Using PBEsol in VASP, we look for the biaxial strain in the (010) plane at which Zn3HgSe2S2 (Amm2) has a density of 5.673 g/cm³, give or take 0.010 g/cm³. The workflow can run calculations only at -1, 0, +1 and +2 %.

At 0 %, the first calculation gives 5.765 g/cm³. So far the result is too high, and stretching a crystal usually lowers its density. The search therefore moves to +2 %, on the side that corrects this, and obtains 5.631 g/cm³. The linear estimate from the last two runs is about +1.4 %, so the next run is at +1 %, the nearest available setting. It gives 5.699 g/cm³. Since +1 % and +2 % are neighbours and their results enclose 5.673 g/cm³ without either being within the tolerance, no available setting satisfies the criterion. The closest result, 5.699 g/cm³, comes from +1 %. A straight line drawn between the two results meets the target at about +1.4 %.

The following table gives each run from the steps above, in the order in which they were made.

```
strain (%),density (g/cm³)
0,5.765
2,5.631
1,5.699
```